Among 15 crystals that contain indium, one with a minimum optical phonon frequency of 124 cm⁻¹, within 5 cm⁻¹, is sought. Calculations use r2SCAN+D3(BJ)-ATM in the unnamed code, one candidate per run.

Candidates and their mean atomic mass, known beforehand:

| candidate | mean atomic mass (u) |
|---|---|
| In4SbP3 (P-43m) | 84.25 |
| In2SbP (P-4m2) | 95.59 |
| AlIn3P4 (P-43m) | 61.92 |
| CaInAsO (P6_3mc) | 61.45 |
| ScInN2 (P3m1) | 46.95 |
| InTe (P6_3/mmc) | 121.21 |
| YScInN3 (Imm2) | 48.45 |
| Al3InN4 (P3m1) | 31.47 |
| InS (P6_3mc) | 73.44 |
| Al2Ga3InN6 (P-4m2) | 38.50 |
| In3AsP2 (Imm2) | 80.22 |
| Ga3InN4 (Pm) | 47.50 |
| Sc4InN5 (I4/m) | 36.47 |
| ScInO3 (R3c) | 41.55 |
| Al2InP2N (P3m1) | 40.79 |

Earlier results for crystals that contain indium mostly pair a higher mean atomic mass with a lower minimum optical phonon frequency. The next candidate is chosen on that basis.

Starting with ScInO3, the calculated minimum optical phonon frequency is 147 cm⁻¹. The result is above target. Next is YScInN3, with a higher mean atomic mass of 48.45 u, giving 125 cm⁻¹. That meets the target within the tolerance. This crystal is the one sought, and the search ends here.